**Strain along [100] under uniaxial stress at which Nb2Cr2CN (P4mm) attains the wanted volume per atom**

At which strain along [100] under uniaxial stress does the volume per atom of Nb2Cr2CN (P4mm) come to 11.04 Å³, within 0.01 Å³? This is answered by r2SCAN calculations carried out in VASP 6.6.1. Only -4.5, -3, -1.5 and 0 % are supported as settings for new runs.

A first run is made at 0 %, giving 11.29 Å³.

It is known that stretching a crystal usually gives it more volume. With the current value too high, -1.5 % was therefore chosen next, and 11.21 Å³ was obtained.

The linear estimate based on the last two runs is -4.7 %. Taking the nearest available setting, -4.5 %, yields 11.04 Å³.

With this, 11.04 Å³ is matched within the tolerance after three runs, and the search is closed.

Listed below are all of the runs mentioned, in the order in which they were performed.

```
strain (%)  volume per atom (Å³)
0                          11.29
-1.5                       11.21
-4.5                       11.04
```